The question is at which biaxial strain in the (001) plane the density of SiC3 (P-4m2) comes to 3.29 g/cm³, within 0.01 g/cm³. It was answered by calculations with rSCAN using VASP 6.6.1. Results can be obtained at -2, -1, 0, +1 and +2 %, and at no other settings.

At 0 %, the first calculation yielded 3.34 g/cm³.

The result up to this point was too high. This, together with the fact that stretching a crystal usually lowers its density, led to +1 % being calculated next, and 3.29 g/cm³ was obtained. The value agrees with the target of 3.29 g/cm³ within the tolerance, and the search was therefore stopped after two runs.